This search goes through 16 crystals of space group R3m that contain nitrogen one at a time, calculating the bulk modulus with SevenNet-l3i5 in SevenNet, until one reaches 142 GPa within 10 GPa.

The table below gives the formation energy of every candidate, taken from earlier calculations.

```
candidate  formation energy (eV/atom)
MgRuN2                          -0.13
BaSrNF                          -1.83
CdGeN2                           0.30
HfCrCN                          -0.71
ZrHf4CN4                        -1.65
AlIn4N5                         -0.16
ZnSiN2                          -0.52
Hf4VCN4                         -1.47
ZnGeN2                          -0.06
GaInAsN                         -0.08
AlInSbN                          0.01
HfVCN                           -1.08
Zr2VMo2N5                       -0.97
Zr2Hf3B4N                       -0.71
Zr2HfCrN4                       -1.34
Al3Ga2N5                        -1.06
```

The choice is steered by earlier results for crystals of space group R3m that contain nitrogen, in which formation energy and bulk modulus mostly move in opposite directions, a higher formation energy going with a lower bulk modulus.

The first candidate is HfCrCN, and its bulk modulus comes out as 235 GPa. Since that is too high, AlInSbN is run next for its higher formation energy (0.01 eV/atom). It gives 63 GPa. Linear estimate from the last two results: a formation energy of about -0.32 eV/atom. The closest remaining candidate is AlIn4N5, at -0.16 eV/atom, which gives 135 GPa. This crystal is the one sought, and the search ends.